We want to find the share of Te replaced by Se at which AlAgSiTe4 (I-4) has a refractive index of 2.54, give or take 0.02. To do so, we run calculations with r2SCAN in the unnamed plane-wave code. Only the following settings can be computed: 0, 25, 50, 75 and 100 %.

Starting at 25 %, the calculation returns 2.81. That is too high, and a single run does not show which way to move, so a second run is made at 50 %. It gives 2.69. The last two points, joined by a straight line, suggest about 81 %. So the next run is at 75 %, the nearest setting, with a result of 2.60. Drawing a straight line through the two most recent results points to about 92 %. We take the closest setting, 100 %, and get 2.49. The target of 2.54 lies between the results for 75 % and 100 %, two neighbouring settings, but neither of them comes within the tolerance. The closer of the two is 100 %, with 2.49. A straight line drawn between the two results would reach the target at about 89 %.